The aim is the biaxial strain in the (0001) plane that brings the strain normal to the plane of FeCO3 (R-3c) to 1.964 % within 0.200 %. The calculations use PBE in SIESTA. Calculations are available only at -1.6, -0.8, +0.8 and +1.6 %.

The first run, at +0.8 %, gives -0.844 %.

It is known that a crystal that is stretched in a plane usually gets thinner across it. As the result was too low, the search moved to -1.6 % and obtained 2.011 %.

The target of 1.964 % is thus met within the tolerance, and the search stops here.